I looked for a crystal among 11 crystals that contain calcium with a maximum zone-centre phonon frequency without LO shift of 598.5 cm⁻¹, within 20.0 cm⁻¹, calculating the maximum zone-centre phonon frequency without LO shift for one candidate at a time with PET-OMat-S in UPET. From earlier calculations, I have the following values of bulk modulus for the candidates.

| candidate | structure | bulk modulus (GPa) |
|---|---|---|
| CaGa2C2 | P2/m | 93.2 |
| Ca2Y2As2C | P-6m2 | 56.7 |
| Ca3FeCu2O6 | P4/mmm | 111.2 |
| Ca2CoWO6 | Fm-3m | 148.6 |
| CaSn3 | Cu3Au type | 42.8 |
| Ba2Ca2HgPd3O8 | P4/mmm | 85.3 |
| CaTlF3 | cubic perovskite | 50.2 |
| CaZnCd2O4 | P3m1 | 90.7 |
| CaMnSb2 | I4/mmm | 32.5 |
| CaCo2O6 | P-31m | 100.3 |
| Ca2PbN2 | I4/mmm | 80.2 |

In earlier results for crystals that contain calcium, the ones whose bulk modulus is higher mostly have a maximum zone-centre phonon frequency without LO shift that is higher. This trend, which I apply only within crystals that contain calcium, guided the choice. The first candidate is Ca2Y2As2C, whose maximum zone-centre phonon frequency without LO shift comes out as 382.1 cm⁻¹. Because this is too low, I picked CaZnCd2O4 next, with a higher bulk modulus (90.7 GPa). The calculation yields 507.6 cm⁻¹. Linearly, the last two results suggest a bulk modulus of roughly 115.3 GPa. The nearest remaining candidate, Ca3FeCu2O6 (111.2 GPa), gives 600.1 cm⁻¹. That is within the tolerance of the target, and I stopped the search at this crystal.